At what biaxial strain in the (010) plane does the volume per atom of AlGa4In3As8 (Pm) come to 24.5 Å³, within a tolerance of 0.1 Å³? Calculations with LDA in CP2K are used to find out. Calculations for this entry are available only at -1, 0, +1 and +2 %.

The first run, at 0 %, gives 24.2 Å³. The value so far is too low, and since stretching a crystal usually gives it more volume, the next setting to try is +2 %, which gives 24.9 Å³. A linear estimate from the last two results puts the target near +0.9 %, so the next run is at +1 %, the closest setting available, and gives 24.5 Å³. The value is close enough to the target of 24.5 Å³, which ends the search after three runs.

The runs described above are listed in the table below in the order in which they were made.

```
strain (%)  volume per atom (Å³)
0                           24.2
2                           24.9
1                           24.5
```